# Biaxial strain in the (0001) plane and the mean nearest-neighbour distance of Mo4Te7Se (P3m1)

We seek the biaxial strain in the (0001) plane for which the calculated mean nearest-neighbour distance of Mo4Te7Se (P3m1) equals 2.681 Å within 0.001 Å. All runs use rev-vdW-DF2 in VASP 6.6.1. Calculations are available only at the following settings: -3.6, -2.4, -1.2 and 0 %.

The search starts at 0 %. The result there is 2.702 Å. So far the value is too high. It is known that stretching a crystal usually moves its atoms apart. The search therefore moves to -1.2 %, with the result 2.694 Å. The last two results, joined by a straight line, meet the target at about -3.1 %. At -3.6 %, the available setting closest to this, the result is 2.681 Å. The result lies within the tolerance of the target value, and the search stops after three runs.